One candidate at a time, PBEsol+D3(BJ) calculations in VASP 6.6.1 give the minimum direct gap of 13 crystals of two elements until one reaches 4.36 eV, within 0.10 eV. All crystals were relaxed with PBE first.

Each candidate comes with a known mean atomic mass, as follows:

| candidate | structure | mean atomic mass (u) |
|---|---|---|
| BP | wurtzite | 21 |
| K2Se5 | P2_12_12_1 | 68 |
| MgO | rock salt | 20 |
| ZnS | wurtzite | 49 |
| Si3N4 | P6_3/m | 20 |
| Cs2Se5 | P2_12_12_1 | 94 |
| Ga2O3 | Cmcm | 37 |
| SiC | wurtzite | 20 |
| Ga2O3 | R-3c | 37 |
| Rb2Se5 | P2_12_12_1 | 81 |
| Si3N4 | Fd-3m | 20 |
| Ga2O3 | C2/m | 37 |
| CdTe | wurtzite | 120 |

The choice rests on earlier results for crystals of two elements. There, the minimum direct gap is mostly smaller where the mean atomic mass is higher.

To begin, ZnS was calculated. It gives 1.96 eV.

Too low. A crystal with a lower mean atomic mass comes next: MgO, at 20 u. It gives 4.34 eV.

Done in two runs: this crystal is the one that was looked for.